Among 10 crystals that contain titanium, the one with a minimum direct gap of 4.23 eV, within 0.07 eV, was sought by calculating one candidate after another with revPBE in Quantum ESPRESSO. The following table gathers the mean nearest-neighbour distance of the candidates, taken from earlier calculations.

```
candidate         structure  mean nearest-neighbour distance (Å)
TiO2               P4_2/mnm                               1.9645
TiO2                 P3_221                               1.8260
PbTiO3                 P4mm                               1.9933
TiCoSb         half-Heusler                               2.5667
Ba2TiPbO6              Amm2                               2.1492
BaTiO3                  R3m                               2.0492
Ba2HfTiO6             Fm-3m                               2.2095
Ba2HfTiO6              Amm2                               2.1489
SrTiO3     cubic perovskite                               2.1448
TiSiO4                  I-4                               1.6656
```

Earlier results for crystals that contain titanium show that those with a larger mean nearest-neighbour distance mostly have a smaller minimum direct gap, and this guided the choice of candidates. The first calculation, for Ba2TiPbO6, gives a minimum direct gap of 1.10 eV. Since the result lies below the target, the next candidate has a smaller mean nearest-neighbour distance. It is TiSiO4, at 1.6656 Å, and it gives 4.19 eV. This is the crystal the search was looking for, so no further candidates were examined.